Finding a crystal with a given density among crystals of space group P4/mmm that contain silicon

We look for a crystal with a density of 4.4 g/cm³, allowing 0.3 g/cm³. There are 15 candidates, all crystals of space group P4/mmm that contain silicon. The calculations use PBE in VASP, one candidate at a time. Known values of the mean atomic mass for all candidates:

<table>
<tr><th>candidate</th><th>mean atomic mass (u)</th></tr>
<tr><td>NiAuSi4</td><td>61.3</td></tr>
<tr><td>GeSiC2</td><td>31.2</td></tr>
<tr><td>Y2NiSiO6</td><td>36.1</td></tr>
<tr><td>AlNi2Si</td><td>43.1</td></tr>
<tr><td>VNiIr2Si4</td><td>75.8</td></tr>
<tr><td>Na2Si2O5</td><td>20.2</td></tr>
<tr><td>Mn6SiGeC2</td><td>45.4</td></tr>
<tr><td>HfSiN2</td><td>58.6</td></tr>
<tr><td>Fe2Si5</td><td>36.0</td></tr>
<tr><td>CoPdSi2</td><td>55.4</td></tr>
<tr><td>HfWSi2</td><td>104.6</td></tr>
<tr><td>Ni2IrRuSi8</td><td>52.9</td></tr>
<tr><td>InPt5Si</td><td>159.8</td></tr>
<tr><td>Ni2HgSi</td><td>86.5</td></tr>
<tr><td>SiPbB12</td><td>26.1</td></tr>
</table>

For crystals of space group P4/mmm that contain silicon, those with a higher mean atomic mass mostly have a higher density. This guides the choice. The calculation for CoPdSi2 comes first. It gives a density of 7.4 g/cm³. The result is above the target. We pick a crystal with a lower mean atomic mass. This is Na2Si2O5, at 20.2 u. It gives 3.4 g/cm³. From the last two results, a straight line points to a mean atomic mass near 29.0 u. GeSiC2 is nearest among the rest, at 31.2 u. It gives 5.4 g/cm³. Linear estimate for the mean atomic mass: about 25.7 u. Nearest remaining candidate: SiPbB12, with 26.1 u. Result: 4.2 g/cm³. This crystal matches the target. The search ends.